The task is to find the pressure at which the volume per atom of Al2Mo (I4_1/amd) reaches 14.684 Å³, to within 0.030 Å³. Calculations with PBE in VASP 6.6.1 are used to answer it. For this study, calculations are possible at 0, 2, 4 and 6 GPa and at no other setting.

The initial run was made at 4 GPa and gave 14.849 Å³.

The result stands too high, and pressure lowers the volume per atom. On that basis 6 GPa is chosen next and gives 14.670 Å³. That lies within tolerance, and no further runs are needed.